A crystal with the wanted elastic constant C11, picked from crystals that contain gallium

Goal: find which of 12 crystals that contain gallium has an elastic constant C11 of 140 GPa, within 10 GPa. We calculate the elastic constant C11 one candidate at a time with PET-MAD-S 1.6 in UPET. Below is the mean nearest-neighbour distance per candidate, as found in earlier calculations.

```
candidate            mean nearest-neighbour distance (Å)
Sc2GaN3 (P-3m1)                                   2.1875
V2GaC (R-3m)                                      2.1865
GaN (rock salt)                                   2.1096
AlGaInN3 (I4mm)                                   1.9978
AlGaSbAs (R3m)                                    2.5128
GaInS3 (P6_3/mmc)                                 2.4618
AlGa5As2P4 (P3m1)                                 2.3514
GaIn2N3 (I-4m2)                                   2.0645
GaInBiSb (R3m)                                    2.7710
Al2Ga4As3N3 (P3m1)                                2.0916
AlGaInAs3 (P3m1)                                  2.4864
Sc2AlGaAs4 (P4/mmm)                               2.6882
```

Earlier results for crystals that contain gallium show that those with a larger mean nearest-neighbour distance mostly have a lower elastic constant C11, which helps pick the next candidate.

First candidate: GaIn2N3, with an elastic constant C11 of 268 GPa.

The last result is above the target, so the search moves to a larger mean nearest-neighbour distance. AlGa5As2P4, with 2.3514 Å, gives 138 GPa.

That settles it: this is the crystal we were looking for.